## Finding the biaxial strain in the (001) plane that gives Ni3Sn2Sb2 (C2/m) a chosen mean nearest-neighbour distance

For Ni3Sn2Sb2 (C2/m), the task is to find the biaxial strain in the (001) plane at which the mean nearest-neighbour distance equals 2.596 Å to within 0.002 Å. The runs below are PET-OMat-S calculations done in UPET. The set of allowed settings is limited to -1, 0, +1 and +2 %.

The search begins with a run at 0 %, which gives 2.583 Å. We know that stretching a crystal usually moves its atoms apart. With the current value too low, this points to +1 % as the next setting, which gives 2.595 Å. With this result close enough to 2.596 Å, the search ends after two runs.